# Finding the biaxial strain in the (001) plane that gives MgS (rock salt) a set in-plane stress

Find, with PET-OMAD-S in UPET, the biaxial strain in the (001) plane that gives MgS (rock salt) an in-plane stress of 3.7 GPa within 0.5 GPa. The available settings are -3, -1.5, +1.5 and +3 %, and no others.

At -3 %: -6.0 GPa. So far the value is too low, and more stretching needs more tensile stress. This points to -1.5 %, giving -2.7 GPa. A linear estimate puts the target at about +1.4 %, so +1.5 % is next and gives 2.1 GPa. Drawing a straight line through the last two results gives roughly +2.5 %. The closest setting, +3 %, yields 4.0 GPa. The result is close enough to 3.7 GPa, so the search is complete after four runs.